# Target band gap of GaAlSb2 (P3m1): scan over strain along [1-100] under uniaxial stress

The band gap of GaAlSb2 (P3m1) was to be brought to 0.251 eV, within 0.006 eV, by choice of the strain along [1-100] under uniaxial stress. The runs used PBE in PySCF 2.15.1. Relaxation of the structures had been done with LDA, ahead of the calculations listed here. Runs were possible only at the following settings: 0, +0.5, +1 and +1.5 %.

The first run, at 0 %, gave 0.291 eV.

After the first run at an extreme setting gave a value that was too high, the search was limited to settings on one side. The result for +0.5 % was 0.250 eV.

This was within the tolerance, and the search ended after two runs.

The runs, interpolated, placed an exact 0.251 eV near +0.488 %.